Search among crystals that contain calcium for a given minimum direct gap

Using PBEsol+D3 in SIESTA 5.4.2, candidates from 10 crystals that contain calcium are calculated in turn to find a minimum direct gap of 6.6 eV, within 0.3 eV. From earlier calculations, formation energy for each candidate is as follows.

```
candidate           formation energy (eV/atom)
CaF2 (fluorite)                          -4.30
CaF2 (Pnma)                              -4.27
Ca2ZnN2 (I4/mmm)                         -1.07
CaCdF4 (Pmmn)                            -3.21
CaF2 (rutile)                            -4.19
Ca2AsBr (R-3m)                           -1.83
CaCO3 (R-3c)                             -2.39
CaF2 (Pnnm)                              -4.19
Ca2AsI (R-3m)                            -1.73
Ca2MgHgI2N2 (Cmm2)                       -0.94
```

Earlier results for crystals that contain calcium show that those with a higher formation energy mostly have a smaller minimum direct gap. This guides the choice. A first calculation for CaCO3 gives 5.0 eV. That is below the target, so the next candidate should have a lower formation energy: CaCdF4, whose formation energy is -3.21 eV/atom. It gives 4.3 eV. CaCdF4 breaks the rule of thumb: its result lies further from the target. The formation energy does not settle everything, and the search continues. To raise the result, the next crystal has a lower formation energy: CaF2 (Pnma), at -4.27 eV/atom. Its calculation gives 7.8 eV. Since the value is too high, CaF2 (rutile) is tried next for its higher formation energy of -4.19 eV/atom. It gives 6.8 eV. Found after four runs: this crystal is within the tolerance of the target value.